### Dependence of the maximum zone-centre phonon frequency without LO shift of Si7PbC8 (P3m1) on the pressure and search for a target value

The aim is to identify the pressure for which the maximum zone-centre phonon frequency without LO shift of Si7PbC8 (P3m1) equals 1045.1 cm⁻¹ to within 5.0 cm⁻¹. This is addressed by calculations with the unnamed code at the r2SCAN level. Only the settings 0, 5, 10 and 20 GPa could be sampled in the runs.

A first run at 0 GPa gives 954.7 cm⁻¹. Since the value at the extreme setting used first was too low, the search was continued on the only remaining side, with 10 GPa. A value of 1003.2 cm⁻¹ was obtained. The straight line through the two latest values crosses the target at roughly 18.6 GPa. Accordingly, 20 GPa is chosen as the nearest available setting, and 1046.9 cm⁻¹ is obtained. This is within the tolerance of the target, 1045.1 cm⁻¹, and the search was ended after three runs.